Here's a search for the strain along [010] under uniaxial stress at which CoCuAg2 (Ama2) has a density of 9.607 g/cm³ (tolerance 0.005 g/cm³). All runs are EAM, done in LAMMPS 22 Jul 2025. For reference, the setup only allows runs at -2, -1, 0, +1 and +2 %.

The first setting tried is 0 %, which gives 9.631 g/cm³. As the value is too high and stretching a crystal usually lowers its density, the search shifts to +2 %. That run gave 9.580 g/cm³. The linear estimate from the last two runs is about +0.9 %. I used the nearest available setting, +1 %, and got 9.606 g/cm³. That sits within the tolerance of the target, so no further runs are needed. Total: three runs.